**Looking through crystals that contain copper to match a required volume per atom**

I wanted to find out which of 9 crystals that contain copper had a volume per atom of 24.2 Å³, within 0.4 Å³. The candidates were calculated one at a time with PBE+D3(BJ) in VASP.

The known mean atomic mass of the candidates is listed in the next table.

```
candidate           mean atomic mass (u)
CuBiH4O4 (P2/m)                       34
CuS (P4/nmm)                          48
Cu3TeS3Cl (R3m)                       56
CuSe (zinc blende)                    71
AlCuS2 (I-42d)                        39
CuSbTe2 (Pmn2_1)                     110
CuSbPBr (P3m1)                        74
NbCuSe2O7 (Cmcm)                      39
CdCuO2 (P4/mmm)                       52
```

Since earlier results for crystals that contain copper mostly paired a higher mean atomic mass with a larger volume per atom, this was used to decide which candidate to try.

For the first candidate, CuSbPBr, the volume per atom was 21.5 Å³. To bring the value up, a candidate with a higher mean atomic mass was needed. The choice was CuSbTe2, at 110 u, and its result was 24.3 Å³. Since this was close enough to 24.2 Å³, this crystal was the one looked for and the search ended after two runs.